### Finding the biaxial strain in the (11-20) plane that gives V2MnCoAs2 (R3m) its desired density

The aim here is to find the biaxial strain in the (11-20) plane at which V2MnCoAs2 (R3m) attains a density of 7.55 g/cm³, to within 0.02 g/cm³. The answer comes from calculations with PBE+U, run in VASP. Within this study, a crystal can be computed at -4.5, -3, -1.5 and 0 % only.

An initial run is made at 0 %, and it gives 7.15 g/cm³.
It is well established that stretching a crystal usually lowers its density. As the current result was too low, the setting -1.5 % was the sensible next choice, and it returned 7.28 g/cm³.
A straight line through the previous two results meets the target at approximately -4.6 %. Running at the nearest available setting, -4.5 %, gives 7.55 g/cm³.
The value is acceptably close to 7.55 g/cm³, and no further runs are required.